We vary the biaxial strain in the plane normal to [001] for Ga2S3 (P-3m1). The goal is a pressure of 7.63 GPa, within 0.60 GPa. The calculations use r2SCAN in the unnamed plane-wave code. Settings in between cannot be run. The allowed settings are -4.75, -1.46, +4 and +4.08 %.

The first setting tried is -1.46 %. It yields 2.05 GPa. The last result was too low. The next step follows from the fact that stretching a crystal lowers the pressure in it. We therefore try -4.75 %. The run gives 7.59 GPa. 7.59 GPa at -4.75 % is within the tolerance. The search is complete after two runs.